A target substitution energy among antimony-doped crystals that contain sulfur

Among 13 antimony-doped crystals that contain sulfur, which has a substitution energy of 3.3 eV? We accept a deviation of 0.1 eV. The substitution energy comes from PBEsol calculations in VASP 6.6.1, one candidate at a time. Earlier calculations give the change in volume per atom of each candidate:

| candidate | crystal structure | defect | change in volume (%) |
|---|---|---|---|
| Cd5HgTe3S3 | P3m1 | Sb-doped, cell of 36 atoms | -0.2 |
| LaS2 | P2_1/c | Sb-doped, cell of 24 atoms | 2.8 |
| CsMo3S3 | P6_3/m | Sb-doped, cell of 28 atoms | 2.7 |
| ZnCd2HgSe3S | Pm | Sb-doped, cell of 32 atoms | 0.8 |
| BaAg2SnS4 | I222 | Sb-doped, cell of 32 atoms | 0.3 |
| TiSnS4 | Imma | Sb-doped, cell of 36 atoms | 0.3 |
| Mg6SeS5 | P3m1 | Sb-doped, cell of 48 atoms | 1.0 |
| Mg2HgSeS2 | P3m1 | Sb-doped, cell of 24 atoms | 1.0 |
| Pb3SeS2 | P-3m1 | Sb-doped, cell of 24 atoms | -0.7 |
| CdSnS3 | R32 | Sb-doped, cell of 30 atoms | 0.7 |
| InCo3SnS2 | R-3m | Sb-doped, cell of 28 atoms | -0.2 |
| RbLiS | P4/nmm | Sb-doped, cell of 24 atoms | 5.7 |
| ZnS | zinc blende | Sb-doped, cell of 32 atoms | 2.4 |

Earlier results for antimony-doped crystals that contain sulfur link the two properties: a larger change in volume per atom usually means a higher substitution energy. We use this to choose.

First comes Sb-doped Pb3SeS2, with a result of 1.2 eV.

The value is too low. Next comes Sb-doped ZnS, whose change in volume per atom is larger, at 2.4 %. It gives 3.3 eV.

This is the crystal we looked for.